The question addressed here is which biaxial strain in the (001) plane gives LiC (Immm) a band gap of 5.43 eV, with a tolerance of 0.01 eV. The answer is obtained from PBE0 calculations in VASP. Prior to these calculations, all structures were relaxed with PBEsol. Calculations are available only at the following settings: -0.8, 0, +0.8 and +1.6 %.

At +0.8 %, the starting point, the calculation returns 5.38 eV. Being below the target, this result calls for a second run to show the direction of change. At +1.6 %, the value is 5.43 eV. This value agrees with the target of 5.43 eV within the tolerance, so no further run is required.